This search runs through 9 crystals of three elements, one revTPSS calculation in VASP at a time, until a minimum direct gap of 3.382 eV, within 0.200 eV, turns up. Before these calculations, PBEsol relaxes the crystal structures.

The search can draw on the mean atomic mass, known for all candidates and listed below.

```
candidate          mean atomic mass (u)
Ga2InAs3 (Cmc2_1)                 79.84
Ca4Te3Se (Pm-3m)                  77.76
Al5As4P (R3m)                     46.56
AlBiO3 (R-3)                      56.79
SnSO (P2_13)                      55.59
SiGeO4 (C222_1)                   27.45
In2CdSe4 (P-42m)                  93.99
ZrSiO4 (Cmmm)                     30.55
Si3GeO8 (P3m1)                    23.74
```

The search draws on a trend in earlier results for crystals of three elements. Those with a higher mean atomic mass mostly show a smaller minimum direct gap.

First up is In2CdSe4, yielding 1.114 eV.

To raise the value, we try AlBiO3, with a mean atomic mass of 56.79 u, which is lower. It returns 3.433 eV.

That matches the target of 3.382 eV, and the search ends after two runs.